## Substitution energy of point defects in crystals that contain silicon: screening for a target value

Target: substitution energy of 3.2 eV, within 0.1 eV, among 14 point defects in crystals that contain silicon. Method PET-OMat-S, program UPET, one candidate per run. From earlier calculations, the change in volume per atom is available for every candidate. These values are tabulated below.

```
candidate    crystal structure                      defect  change in volume (%)
SiGeN2O                     Cm  Ga-doped, cell of 30 atoms                 2.370
SiC                     P6_3mc  Ga-doped, cell of 32 atoms                 1.384
TiSi3C4                  P-4m2  Sc-doped, cell of 32 atoms                 1.310
Zr4Pd3PtSi4                 Pm  Sc-doped, cell of 24 atoms                -0.008
CoSi2                 fluorite  Zn-doped, cell of 24 atoms                 2.599
Pt3SiGe                   Cmcm  Sn-doped, cell of 30 atoms                 1.351
Si2N2O                  Cmc2_1  Ge-doped, cell of 30 atoms                 1.277
Si5Ge6Pb                  P3m1   P-doped, cell of 36 atoms                -0.319
LiSi2N3                 Cmc2_1  Ga-doped, cell of 36 atoms                 2.183
Sr3SiO                    Pnma  Ge-doped, cell of 40 atoms                 0.163
Co3Si                 P6_3/mmc  Ga-doped, cell of 24 atoms                 1.702
CoNi3Si8                  Pmmm  Mn-doped, cell of 24 atoms                 0.113
CaSi2                     R-3m   Y-doped, cell of 36 atoms                -0.785
Ge2SiN4                     Pm  Al-doped, cell of 28 atoms                 0.211
```

Previous results show that, for point defects in crystals that contain silicon, the changes in volume per atom and substitution energies mostly rise together: a larger change in volume per atom goes with a higher substitution energy. The choice was made accordingly.

Starting with Ge-doped Sr3SiO, a substitution energy of -0.5 eV is obtained.

This is too low, so a crystal with a larger change in volume per atom is taken next: Ga-doped SiGeN2O, with 2.370 %. It gives 3.2 eV.

This result meets the target of 3.2 eV, so the crystal sought has been found, after two runs.